A volume per atom of 8.57 Å³, within 0.50 Å³, is sought among 9 crystals of two elements. For this purpose, the candidates are calculated individually with VASP at the PBEsol+D3(BJ) level. The table below summarizes the mean atomic mass of each candidate, which does not need to be calculated.

```
candidate,structure,mean atomic mass (u)
Ta3Os,Fm-3m,183.27
ZrC,rock salt,51.62
AlN,rock salt,20.49
TaN,NiAs type,97.48
MoS2,P-6m2,53.36
Mg3Te,I4/mmm,50.13
Al2Cu,P4/mmm,39.17
LaTe,rock salt,133.25
Fe2O3,R-3c,31.94
```

Earlier results for crystals of two elements show that those with a higher mean atomic mass mostly have a larger volume per atom. This was used to guide the choice of candidates. A first calculation is performed for Al2Cu and yields a volume per atom of 15.33 Å³. As the value exceeds the target, a candidate with a lower mean atomic mass is chosen, namely AlN (20.49 u), which yields 8.09 Å³. As this value lies within the tolerance of the target, the search among the crystals was concluded with this candidate.